### Screening films that contain gallium by band gap

This search covers 14 films that contain gallium. The target is a band gap of 0.356 eV, within 0.070 eV. We run PBEsol in VASP 6.6.1 for one candidate at a time. The table below shows the mean nearest-neighbour distance for each candidate. These values come from earlier calculations.

```
candidate            crystal structure                    film  mean nearest-neighbour distance (Å)
Al4Ga2Bi3Sb3(11-20)                  –  9 Å, Bi at the surface                                 2.67
GaInBi2(001)                     P-4m2                  19.2 Å                                 3.00
GaSb(10-10)                   wurtzite                  14.9 Å                                 2.62
ScGaHgO4(11-20)                    R3m                   5.0 Å                                 1.88
MgSc2Ga2(100)                   P4/mbm                  10.8 Å                                 2.72
Mg4GaBi(11-20)                    R-3m                   4.7 Å                                 2.70
Ga2InAs2P(100)                    Imm2                   4.0 Å                                 2.38
Al2Ga2P3Cl3(100)                     –  10 Å, P at the surface                                 2.35
Al2GaIn3As3P3(010)                  Cm                  12.3 Å                                 2.42
Zn2GaInNi4(110)                      –  8 Å, In at the surface                                 2.44
AlGa4AsP4(11-20)                   R3m                   3.9 Å                                 2.30
Al3Ga2As3P2(100)                  Imm2                   4.0 Å                                 2.35
GaIn4AsP4(010)                      Cm                   6.2 Å                                 2.47
Ga5Sb4As(100)                      I-4                   4.8 Å                                 2.65
```

Which candidate comes next? For films that contain gallium, earlier results help. A larger mean nearest-neighbour distance there mostly means a smaller band gap.

1. The search begins with MgSc2Ga2(100), which gives 0.000 eV.
2. The result is too low, so we go to a smaller mean nearest-neighbour distance. The next candidate is GaSb(10-10) (mean nearest-neighbour distance 2.62 Å). We get 0.368 eV.

This matches the target of 0.356 eV. The search ends here.